Finding the biaxial strain in the (100) plane that gives ZrHfTi2Si8 (Pm) the wanted in-plane stress

For ZrHfTi2Si8 (Pm), we look for the biaxial strain in the (100) plane at which the in-plane stress comes to 3.85 GPa, allowing 0.40 GPa either way. We use r2SCAN in VASP for each calculation. The available settings are -1.6, -0.8, +0.8 and +1.6 %, and runs can only be done at these values.

We start at +0.8 % and get 2.09 GPa.

The current result is too low. We can use what we know, namely that more stretching needs more tensile stress, to pick +1.6 % as the next setting. It gives 4.10 GPa. This result is within the tolerance, and we are done after two runs.